Screening films with (110) faces for a target electron affinity

The target is an electron affinity of 3.903 eV within 0.080 eV. Candidates are 12 films with (110) faces, calculated successively with HSEsol in VASP. All crystal structures had been relaxed with PBEsol prior to these calculations. Previously calculated band gaps of the candidates are given below.

```
candidate      crystal structure                    film  band gap (eV)
GaAs(110)            zinc blende                   4.0 Å           2.22
Sc2Ga3N5(110)                  –  8 Å, Sc at the surface           1.53
InTe(110)                   C2/m                   8.3 Å           0.87
TlCuSe2(110)               I-42d                   4.1 Å           0.90
In2AsP(110)                    –   9 Å, P at the surface           1.54
InP(110)             zinc blende                  12.5 Å           1.79
SiGe(110)            zinc blende         5.9 Å, H-capped           2.15
ZnSe(110)            zinc blende                  10.0 Å           2.83
InCuSe2(110)               I-42d                   4.1 Å           2.12
In3As2P(110)              C222_1                  11.4 Å           1.50
AlN(110)               rock salt                   5.7 Å           1.94
BaTe(110)              rock salt                  14.7 Å           1.95
```

Guided by earlier results, in which films with (110) faces with a larger band gap mostly show a smaller electron affinity, the search proceeds accordingly.

BaTe(110) is tried first, with an electron affinity of 2.527 eV.

The value is too low. TlCuSe2(110), with a smaller band gap (0.90 eV), gives 4.532 eV.

Too high. A larger band gap is needed, so In3As2P(110) (band gap 1.50 eV) is calculated, giving 3.848 eV.

This is the crystal sought, found after three runs.